Using the unnamed code with r2SCAN+D3(BJ), a series of runs for SnF4 (C2/c) was made to locate the pressure that gives a mean nearest-neighbour distance of 2.079 Å to within 0.001 Å. At 0, 1, 2, 3 and 4 GPa, and at no other setting, runs could be performed.

The search begins at 2 GPa, where the result is 2.072 Å. The value obtained so far is too low. Since pressure usually brings the atoms closer together, the next run uses 1 GPa, which gives 2.075 Å. From a straight line through the two most recent results, the target should be met at roughly −0.3 GPa. At 0 GPa, the nearest available setting, the result is 2.079 Å. Since this is within the tolerance, no further runs are needed, and the search is complete after three runs.